For MgCdSeS (Pmm2), we searched for the biaxial strain in the (001) plane yielding a mean nearest-neighbour distance of 2.502 Å within 0.001 Å, with each run calculated at the PBEsol level in SIESTA 5.4.2. Runs can be carried out only at -3, -2, -1 and 0 %, with no intermediate settings.

The first run, at 0 %, gives 2.511 Å.

With the current value too high, the choice of the next setting follows from the fact that stretching a crystal usually moves its atoms apart. Accordingly, -2 % is calculated next and yields 2.502 Å. This value is within the tolerance, so the search ends after two runs.